**Locating the biaxial strain in the (001) plane at which Ta2SbAsO8 (P1) reached the desired strain normal to the plane**

The search concerned Ta2SbAsO8 (P1): at which biaxial strain in the (001) plane would its strain normal to the plane be -1.0 %, within 0.1 %? It was carried out with PBEsol in VASP. No settings other than -1.5, -0.75, +0.75 and +1.5 % could be used for the runs.

The first run, at -1.5 %, gave 1.0 %.

The current result was too high. As a crystal that is stretched in a plane usually gets thinner across it, the setting was moved to +0.75 %, where the value came out at -0.5 %.

A straight line through the two most recent runs met the target at roughly +1.50 %. Since +1.5 % was the nearest available setting, it was taken next. It gave -1.0 %.

It fell within the tolerance, so the search stopped at this point.